For KLiTa2O6 (R32), the question was which pressure would bring the band gap to 2.49 eV, within 0.01 eV. Runs with PBE in CP2K were made to settle it. The available settings were 0, 1.5, 3 and 4.5 GPa, and no calculations were made between or beyond them.

The search started with a run at 1.5 GPa, which gave 2.54 eV. Too high, but one run alone did not reveal which way to move. A run at 0 GPa followed and gave 2.49 eV. The value was within the tolerance of the target, which ended the search.